Goal: an ionisation energy of 5.27 eV, to within 0.07 eV. The candidates are 8 films with (11-20) faces. HSE06+D3(BJ)-ATM calculations in the unnamed plane-wave code are run for one at a time. The structures were relaxed beforehand with PBE, a different method. The band gap of every candidate is known from earlier calculations. Here they are.

```
candidate         crystal structure    film  band gap (eV)
Zn2SeS(11-20)                  P3m1   9.9 Å          3.153
InGaZnO4(11-20)                 R3m   8.4 Å          2.879
Mg3ZnO4(11-20)                 R-3m   7.6 Å          2.736
LaY4N5(11-20)                  R-3m   3.5 Å          1.442
Al3In2Sb5(11-20)                R3m   9.0 Å          1.351
GaIn3As4(11-20)                 R3m   6.5 Å          1.033
CdHgTeS(11-20)                  R3m   4.5 Å          2.312
GaInSb2(11-20)                  R3m  11.4 Å          0.983
```

We can use a trend here. Earlier results for films with (11-20) faces show that the ionisation energy is mostly higher where the band gap is larger. This points to the next candidate. Candidate one is Zn2SeS(11-20). Its calculated ionisation energy is 6.54 eV. Above target, so the search turns to a smaller band gap. CdHgTeS(11-20) has 2.312 eV and gives 6.02 eV. Next comes a linear estimate: a band gap of about 1.099 eV. That points to GaIn3As4(11-20), whose band gap is 1.033 eV. It gives 5.31 eV. It meets the tolerance. This crystal is the answer, found after three runs.